To find the share of F replaced by Br giving NaF (rock salt) a Poisson's ratio of 0.2512 (tolerance 0.0010), a series of PBE calculations was carried out in VASP. Runs can be carried out at 0, 25, 50, 75 and 100 %, and nowhere in between.

The search begins at 100 %, which gives 0.2574.

With the first result too high at an end of the range, only one side of the settings was left to try. Setting 50 % came next and yielded 0.2508.

That is close enough to the target of 0.2512, and the search stops after two runs.